Our goal: tune the share of Te replaced by Se until the effective electron mass of Li2AlGaTe4 (Pc) comes to 0.282 mₑ, to within 0.004 mₑ. Each run is a PBEsol calculation done in GPAW 26.7.0. The settings we can run are 37.5, 50, 75 and 100 %, and those are the only ones available to us.

At 75 %, our first calculation comes out at 0.272 mₑ. The value is below the target, and one point doesn't show us the direction. A second run at 50 % gives 0.281 mₑ. That is within the tolerance, and the search stops after two runs.